This search looks for the strain along [001] under uniaxial stress that brings the mean nearest-neighbour distance of Ta2O5 (Cmmm) to 1.949 Å, to within 0.001 Å, using PBE in Quantum ESPRESSO. Because runs can only be performed at -1.5, 0, +1.5 and +3 %, the question comes down to choosing among these settings.

The search begins at -1.5 %, where the result is 1.935 Å. It is known that stretching a crystal usually moves its atoms apart. Since the value found so far is too low, the search shifts accordingly to +1.5 %, where the result is 1.949 Å. This is within the tolerance of the target value, so no further runs are needed.